### Searching crystals of space group P3m1 for a target minimum direct gap

Which of 11 crystals of space group P3m1 reaches a minimum direct gap of 2.75 eV within 0.10 eV? I address this with B3LYP calculations in VASP 6.6.1, one candidate after another. The geometries come from an earlier relaxation with PBE, not from the method used for the properties. The following table lists the mean atomic mass of all candidates, which is known beforehand.

\begin{tabular}{lr}
\hline
candidate & mean atomic mass (u) \\
\hline
Zn2TeSe & 84.3 \\
YScGaN3 & 40.9 \\
Sc2InBN4 & 33.9 \\
YScAlN3 & 33.8 \\
MgCdS2 & 50.2 \\
AlGaBN3 & 24.9 \\
Cd3TeSeS & 96.0 \\
ZnGeN2 & 41.5 \\
YScInN3 & 48.5 \\
Al2GaSb2As & 73.7 \\
HfTiSi2C4 & 41.3 \\
\hline
\end{tabular}

For crystals of space group P3m1, earlier results indicate that the minimum direct gap is mostly smaller where the mean atomic mass is higher. This guides my choice. A first calculation for ZnGeN2 yields 0.74 eV. Since the value is too low, the next candidate should have a lower mean atomic mass. I take AlGaBN3 (24.9 u), which yields 4.98 eV. Drawing a straight line through the two most recent results, I place the target at a mean atomic mass of about 33.6 u. Among those left, YScAlN3 (33.8 u) lies nearest and gives 3.12 eV. The last two results, joined by a straight line, place the target at a mean atomic mass of roughly 35.6 u. I take Sc2InBN4, whose mean atomic mass of 33.9 u is closest, and obtain 2.34 eV. I stopped the search once no untried candidate remained with mean atomic mass between 33.8 u and 33.9 u, the range implied by my results and by the search rule. In total I made four runs. The closest I came was YScAlN3's 3.12 eV.